This search looked for a crystal among 14 crystals of space group Immm that contain nitrogen whose band gap was 0.493 eV to within 0.100 eV. Each candidate was calculated separately with LDA in SIESTA.

The candidates and their known mean atomic mass were as follows.

| candidate | mean atomic mass (u) |
|---|---|
| YAl2N3 | 30.82 |
| Sc4InN5 | 36.47 |
| Zr3CN2 | 52.28 |
| YSc4N5 | 33.88 |
| Al2GaN3 | 27.62 |
| ZrNb2CN2 | 52.84 |
| Nb2WCN2 | 68.28 |
| Sc2AlN3 | 26.49 |
| In3Sb2N | 100.33 |
| Sc2GaN3 | 33.61 |
| Sc3Al2N5 | 25.89 |
| Al2InN3 | 35.13 |
| Ti2MoN3 | 38.95 |
| ScAl2N3 | 23.49 |

For crystals of space group Immm that contain nitrogen, earlier results indicated that band gap mostly fell as mean atomic mass rose, with a higher mean atomic mass giving a smaller band gap. Candidates were chosen accordingly.

Starting with Sc2GaN3, the result was 0.712 eV. Being too high, the value called for a crystal with a higher mean atomic mass. Ti2MoN3, at 38.95 u, was chosen and gave 0.000 eV. A straight line through the last two results gave about 35.25 u for the mean atomic mass at the target. The candidate left closest to this was Al2InN3, at 35.13 u, and it gave 2.443 eV. The value was too high. The search moved to a higher mean atomic mass with Sc4InN5 (36.47 u), which gave 0.442 eV. The tolerance was met with this crystal, and the search ended.